To identify which of 10 crystals that contain antimony reaches an elastic constant C33 of 106.81 GPa, within 1.00 GPa, the candidates are calculated in turn with SevenNet-0 in SevenNet.

For each candidate, the mean nearest-neighbour distance from earlier calculations is shown in the table.

```
candidate    structure  mean nearest-neighbour distance (Å)
Al2Ga5SbAs6        R3m                                2.490
Sb2SeO2         I4/mmm                                2.451
AlSb          wurtzite                                2.697
Al2In4Sb5P        P3m1                                2.723
In7Ni4Sb           R3m                                2.662
Al3Sb2As          P3m1                                2.575
Mn2BiSb          P-6m2                                2.787
Al4Bi2SbP         P3m1                                2.607
TiCrCo2Sb2         R3m                                2.526
Al2SbAs            R3m                                2.521
```

Earlier results for crystals that contain antimony show that a larger mean nearest-neighbour distance mostly goes with a lower elastic constant C33. This is used to guide the choice.

1. An elastic constant C33 of 83.72 GPa is obtained for the first candidate, Al4Bi2SbP.
2. This is too low, so a crystal with a smaller mean nearest-neighbour distance is taken next: Al2SbAs, with 2.521 Å. It gives 99.45 GPa.
3. From a linear estimate through the last two results, the target corresponds to a mean nearest-neighbour distance of about 2.481 Å. The closest remaining candidate is Al2Ga5SbAs6, with 2.490 Å, which yields 97.31 GPa.
4. The result for Al2Ga5SbAs6 moved away from the target, against the rule of thumb, so the mean nearest-neighbour distance is not all that counts. The search is continued. As the value is too low, Sb2SeO2 is calculated next, its mean nearest-neighbour distance being smaller at 2.451 Å. The result is 106.95 GPa.

The target is met by this crystal, so no further candidates are examined.